Going through crystals of three elements to hit a chosen Young's modulus

We're looking among 12 crystals of three elements for one with a Young's modulus of 521.04 GPa, to within 20.00 GPa. We work through them one by one, using PBEsol in VASP 6.6.1. Earlier calculations give us the mean nearest-neighbour distance for each candidate, listed here:

| candidate | structure | mean nearest-neighbour distance (Å) |
|---|---|---|
| Hg2TeSe | R3m | 2.7000 |
| NaTlO2 | R-3m | 2.3444 |
| TiMoN2 | P6_3/mmc | 2.1348 |
| La4P3Te | Pm-3m | 3.0441 |
| Sc2AlCo | P4/mmm | 2.7464 |
| AlInSe2 | C2/c | 2.5890 |
| LiSbS2 | R-3m | 2.6865 |
| Hf2CN | P4/mmm | 2.2739 |
| ZrTiN | Pmn2_1 | 2.1312 |
| Al2AsP | P2_1/m | 2.3685 |
| MnRh2Si | Heusler | 2.5602 |
| Ca3PbF8 | Pm-3m | 2.3864 |

For crystals of three elements, a larger mean nearest-neighbour distance has mostly gone with a lower Young's modulus in earlier results, so that's a useful guide here. Starting with Hf2CN, the result is 499.66 GPa. Since the result is below the target, we pick TiMoN2 with its smaller mean nearest-neighbour distance of 2.1348 Å. That gives 522.53 GPa. This one meets the target of 521.04 GPa within the tolerance, which makes it the crystal we were after.